# How to pick, from crystals of space group P3m1, a crystal with a chosen minimum direct gap

The task is to pick, from 13 crystals of space group P3m1, the one whose minimum direct gap is 3.4 eV within 0.1 eV. We work through the candidates one by one, using revTPSS in VASP. The geometry of each crystal comes from an earlier relaxation with r2SCAN, a separate method. Each candidate's mean atomic mass is known in advance and appears in the table.

```
candidate   mean atomic mass (u)
B3SbAs2                    50.67
Al2GaIn3N6                 46.02
ZrSiC2                     35.83
MgZnCd2O4                  47.31
TiSi2GeO8                  25.39
ScAl2InN4                  33.72
Si2GePbO8                  38.67
ZnPb2Te2Se                135.66
Ga3InAs2P2                 66.97
MgCd2Te2Se                 97.22
LaScO3                     46.37
GeC                        42.32
Si2GeSnO8                  31.29
```

Earlier results for crystals of space group P3m1 show that those with a higher mean atomic mass mostly have a smaller minimum direct gap. We can use this to guide our choice. We start with ScAl2InN4. The calculation gives 1.6 eV. The result is below the target. Following the rule of thumb, we move to a lower mean atomic mass and choose TiSi2GeO8 (25.39 u), which gives 4.7 eV. If the mean atomic mass and the result were linked by a straight line, the target would sit at about 28.88 u. We choose Si2GeSnO8, whose mean atomic mass of 31.29 u is closest, and get 3.4 eV. This crystal matches the target closely enough, and the search is complete.